Finding a crystal with a set ionisation energy among films that contain phosphorus

Out of 11 films that contain phosphorus, we wanted the one whose ionisation energy is 5.60 eV, give or take 0.04 eV. Each candidate was calculated in turn with PBEsol, using VASP.

The table below lists the band gap for each candidate, as known from earlier calculations.

```
candidate,crystal structure,film,band gap (eV)
AlIn2AsP2(11-20),P3m1,6.1 Å,0.52
K4HgP2(11-20),R-3m,8.4 Å,0.41
Ga2In2BiP3(010),Cm,8.2 Å,0.93
Al4AsP3(010),Cm,9.8 Å,0.84
GaIn2P3(100),Imm2,4.0 Å,1.73
AlGa3As2P2(010),Cm,3.9 Å,1.71
GaAlP2(100),Pmn2_1,3.8 Å,2.04
AlP(110),zinc blende,17.4 Å,1.04
AlGaIn3P5(11-20),R3m,8.1 Å,1.29
AlGa2In2P5(010),Imm2,6.0 Å,0.18
Al2GaP2N(11-20),P3m1,7.3 Å,1.37
```

Among films that contain phosphorus, a larger band gap has mostly gone with a higher ionisation energy in earlier results. I used that to guide the choice. For the first run I took AlIn2AsP2(11-20), and the result is 5.30 eV. That is too low, so the next candidate should have a larger band gap: Al4AsP3(010), with a band gap of 0.84 eV. It gives 5.61 eV. Al4AsP3(010) meets the target with 5.61 eV, after two runs.